The task is to find which of 9 crystals of three elements has an effective hole mass of 0.96 mₑ, within 0.08 mₑ. The effective hole mass is calculated for one candidate at a time with rVV10 in VASP.

Earlier calculations have already provided the band gap of these candidates. They are listed here.

| candidate | band gap (eV) |
|---|---|
| H3SeC4 (P2_1/c) | 2.158 |
| W4TeSe7 (Cm) | 0.874 |
| WMoO6 (Pmn2_1) | 1.291 |
| ZrPtS4 (C2/m) | 0.375 |
| C8NCl4 (P-1) | 1.085 |
| InBiS3 (R3m) | 0.961 |
| Th2Se3S3 (Pm) | 1.354 |
| WTeSe (Cm) | 0.734 |
| H27SeC17 (P-1) | 2.401 |

To choose the next candidate, the workflow relies on earlier results for crystals of three elements: in these, a larger band gap mostly comes with a larger effective hole mass. First up is H3SeC4, with a result of 2.33 mₑ. That is too high, so the next candidate has a smaller band gap: WMoO6, with 1.291 eV. It gives 1.80 mₑ. The target lies below this result, so the search continues with W4TeSe7, which has a smaller band gap of 0.874 eV. It yields 0.96 mₑ. This crystal therefore meets the target of 0.96 mₑ, and the search is complete after three runs.